This section identifies which of 13 crystals that contain lanthanum reaches a shear modulus of 26.3 GPa to within 2.0 GPa. Each candidate is calculated in turn with MACE-MPA-0 in MACE 0.3.16.

Earlier calculations give the formation energy for every candidate, as listed in the following table.

| candidate | formation energy (eV/atom) |
|---|---|
| La7Co3 (P6_3mc) | -0.13 |
| LaLu2YO6 (Pmn2_1) | -3.73 |
| La2TiCuO6 (Fm-3m) | -2.82 |
| LaIn2BiO6 (P-3m1) | -2.09 |
| LaHg (CsCl type) | -0.51 |
| LaNbSi2O8 (I-4m2) | -2.92 |
| La2TeSO2 (Aem2) | -2.63 |
| NaLaRu2O6 (P4/mmm) | -1.80 |
| LaNi2Pd3 (Cmmm) | -0.47 |
| La3Lu (Imm2) | 0.03 |
| La4Mn3RuSi4 (Pmm2) | -0.59 |
| La2ZnSiO6 (R-3) | -3.00 |
| LaYCl6 (P-3) | -2.46 |

Earlier results for crystals that contain lanthanum show that those with a higher formation energy mostly have a lower shear modulus. This guides the choice of candidates.

LaLu2YO6 is calculated first and gives a shear modulus of 69.8 GPa.

The value is too high. We therefore turn to La4Mn3RuSi4, whose formation energy is higher at -0.59 eV/atom, and obtain 25.3 GPa.

This crystal meets the target, and no further candidates are examined.